The aim is to identify, among 11 films with (100) faces, a crystal with an ionisation energy within 0.100 eV of 5.697 eV. The ionisation energy is obtained with r2SCAN in VASP for a single candidate at a time. Listed below is the band gap of each candidate, as found in earlier calculations.

```
candidate	crystal structure	film	band gap (eV)
NaAlGe(100)	P4/nmm	8.3 Å	0.2
MgGa2SiN4(100)	I-42m	11.4 Å	0.4
Pb4TeSeS2(100)	C2/m	21.1 Å	0.9
SrBrF(100)	P4/nmm	10.4 Å	4.9
Ca4P2O(100)	I4/mmm	9.0 Å	1.1
BaZrS3(100)	Pnma	3.5 Å	1.0
SiGeO4(100)	Cmmm	9.1 Å	3.3
ZrBN2Cl(100)	I-4m2	5.9 Å	2.1
AlInP2(100)	Pmn2_1	6.0 Å	1.5
In2AsN(100)	Pmn2_1	5.8 Å	0.9
SiO2(100)	P4_12_12	10.1 Å	3.0
```

Earlier results for films with (100) faces show that those with a larger band gap mostly have a higher ionisation energy. This guides the choice of candidates. The search begins with Pb4TeSeS2(100). Its ionisation energy is calculated to be 5.237 eV. Since the value is too low, Ca4P2O(100) is calculated next, its band gap (1.1 eV) being larger. The result is 3.022 eV. For Ca4P2O(100), the value departs from the target rather than approaching it, which shows that the band gap is not all that matters. The search goes on. A larger band gap is called for, as the last value was too low. For SiO2(100), with a band gap of 3.0 eV, the calculation gives 7.033 eV. The last two results, joined by a straight line, suggest a band gap of about 2.4 eV. Among the candidates not yet calculated, ZrBN2Cl(100) (2.1 eV) is closest. It gives 6.205 eV. According to a linear estimate, a band gap of approximately 1.5 eV should meet the target. The nearest of the remaining crystals is AlInP2(100), whose band gap is 1.5 eV, and the calculation gives 5.737 eV. The search thus ends with this crystal, whose value matches the target of 5.697 eV within the tolerance.